# K2LaCuCl6 (Fm-3m): finding the pressure that gives a wanted mean nearest-neighbour distance

At what pressure does the mean nearest-neighbour distance of K2LaCuCl6 (Fm-3m) reach 2.5667 Å, within 0.0080 Å? Calculations with PBEsol in VASP 6.6.1 were used to find out. Calculations are available only at the following settings: 0, 2, 4, 6 and 8 GPa.

The search begins at 6 GPa, which gives 2.5992 Å.

The value so far is too high. Since pressure usually brings the atoms closer together, the next setting to try is 8 GPa, which gives 2.5703 Å. That is close enough to the target of 2.5667 Å, and the search ends.